**Choosing the biaxial strain in its plane that gives VSn2S6 (single layer) a target film height**

The film height of VSn2S6 (single layer) is to be brought to 3.013 Å, within 0.004 Å, by choosing the biaxial strain in its plane. Calculations use SevenNet-l3i5 in SevenNet. Only the settings -1, 0, +1 and +2 % are available for calculation.

The first run, at +1 %, gives 2.983 Å. This is below the target. Since one run gives no direction, a second is made at -1 %. The result is 3.038 Å. The last two runs, joined by a straight line, point to about -0.1 %. The closest available setting, 0 %, gives 3.011 Å. The target is met within the tolerance. The search ends with this run.

The runs described above are summarized below in the order in which they were performed.

<table>
<tr><th>strain (%)</th><th>height (Å)</th></tr>
<tr><td>1</td><td>2.983</td></tr>
<tr><td>-1</td><td>3.038</td></tr>
<tr><td>0</td><td>3.011</td></tr>
</table>